Calculations with SevenNet-0 in SevenNet are used to track down the biaxial strain in the (001) plane at which the density of GaFe2Sb (P2_1) comes to 8.780 g/cm³, allowing a margin of 0.009 g/cm³. Because runs can only be performed at -2.4, -1.6, -0.8 and 0 %, the question comes down to choosing among these settings.

The search begins at 0 %, where the result is 8.664 g/cm³.

It is known that stretching a crystal usually lowers its density. Since the value found so far is too low, the search shifts accordingly to -1.6 %, where the result is 8.758 g/cm³.

The direction was right and the distance too short. Going on to -2.4 % gives 8.804 g/cm³.

The search closes without a match. The target of 8.780 g/cm³ lies between the results for -2.4 % and -1.6 %, two adjacent settings, but both miss by more than the tolerance allows. Of the pair, -1.6 % comes nearest with 8.758 g/cm³. Interpolating linearly between them puts the target at about -1.98 %.